Which biaxial strain in the (0001) plane brings the minimum direct gap of SrAlGeH (P3m1) to a set value?

The task is to find the biaxial strain in the (0001) plane at which SrAlGeH (P3m1) has a minimum direct gap of 2.186 eV, within 0.020 eV. Calculations with GLLB-SC in GPAW provide the answer. The structures come from an earlier relaxation with PBEsol, not with the method used here. For this task, you pick your runs from -1, 0, +1 and +2 % and from nothing else.

A first calculation at +2 % gives 1.845 eV. Since the first run sits at an end of the available range and falls short of the target, the search continues on the one side that is left. The next run uses 0 % and gives 2.077 eV. The last two runs, joined by a straight line, suggest about -0.9 %. The closest available choice is -1 %, and it yields 2.193 eV. With this result the search is complete.